At which pressure does ZrHf2N2 (R3m) have a lattice parameter c of 23.153 Å, to within 0.020 Å? Calculations with PBEsol in VASP are used to answer this. The available settings are 0, 2.5, 5 and 10 GPa, and runs at settings in between are not possible.

A first run at 5 GPa comes out at 23.070 Å. So far the result is too low. It is known that pressure usually shortens the lattice parameters. Following this, the search moves to 0 GPa and obtains 23.237 Å. Using a straight line through the two latest results gives about 2.5 GPa, and the run at 2.5 GPa, the nearest setting, gives 23.152 Å. Here the result falls within the tolerance around the target 23.153 Å, and the search ends.